A wanted minimum direct gap among crystals of space group P2_1/c

Which of 13 crystals of space group P2_1/c has a minimum direct gap of 4.390 eV, within 0.200 eV? This is found by calculations with mBJ in VASP, one candidate at a time. Relaxation of the structures was done beforehand, with PBE. The table below gives the known mean atomic mass of every candidate.

<table>
<tr><th>candidate</th><th>mean atomic mass (u)</th></tr>
<tr><td>Li2ZnO2</td><td>22.3</td></tr>
<tr><td>La2MgTiO6</td><td>44.6</td></tr>
<tr><td>Na2ZnO2</td><td>28.7</td></tr>
<tr><td>SnPSe3</td><td>77.3</td></tr>
<tr><td>SiGeO4</td><td>27.5</td></tr>
<tr><td>Cs2Se</td><td>114.9</td></tr>
<tr><td>Mg3As2O8</td><td>27.0</td></tr>
<tr><td>LuScAl2O6</td><td>37.0</td></tr>
<tr><td>Mg3N2O8</td><td>17.6</td></tr>
<tr><td>HfO2</td><td>70.2</td></tr>
<tr><td>Mg3P2O8</td><td>20.2</td></tr>
<tr><td>ZnAg2O2</td><td>62.6</td></tr>
<tr><td>ZrO2</td><td>41.1</td></tr>
</table>

The choice is guided by earlier results for crystals of space group P2_1/c. In these, a higher mean atomic mass mostly went with a smaller minimum direct gap.

The search begins with Na2ZnO2. It gives 3.792 eV.

This is too low. So a crystal with a lower mean atomic mass is taken next: Mg3P2O8, with 20.2 u. It gives 8.102 eV.

By a linear estimate, a mean atomic mass of about 27.5 u is needed. The closest remaining candidate is SiGeO4 (27.5 u). The result is 4.519 eV.

This crystal meets the requirement. The search is finished after three runs.